The task is to find the biaxial strain in the (0001) plane at which ZnCdSe2 (P3m1) has a density of 5.519 g/cm³, within 0.005 g/cm³. The calculations are carried out with Stillinger-Weber in LAMMPS. The runs are restricted to -0.5, 0, +0.5 and +1 %, and no other settings can be used.

We start at 0 %, which gives 5.558 g/cm³. The current value is too high, and stretching a crystal usually lowers its density. This points towards +0.5 %, where the result is 5.522 g/cm³. This result is close enough to the target, so no further runs are needed.